### Setting the minimum direct gap of AlP (zinc blende) through the shear strain between [110] and [001]

For AlP (zinc blende), we look for the shear strain between [110] and [001] giving a minimum direct gap of 3.07 eV, accepting results within 0.01 eV. The calculations use LDA in VASP. Only the settings 0, +1.12, +2.25 and +3.38 % are available for runs in this workflow.

The search begins with a run at 0 %. The result is 3.21 eV. The first run used a setting at the end of the available range, and its result was too high. Only settings on one side therefore remain, and the next to try is +1.12 %, which gives 3.15 eV. The last two runs, joined by a straight line, point to about +2.6 %. Running at the nearest available setting, +2.25 %, gives 3.08 eV. That is within the tolerance of the target value, and no further runs are needed.

The table below lists every run described above, in the order in which it was carried out.

| strain (%) | minimum direct gap (eV) |
|---|---|
| 0 | 3.21 |
| 1.12 | 3.15 |
| 2.25 | 3.08 |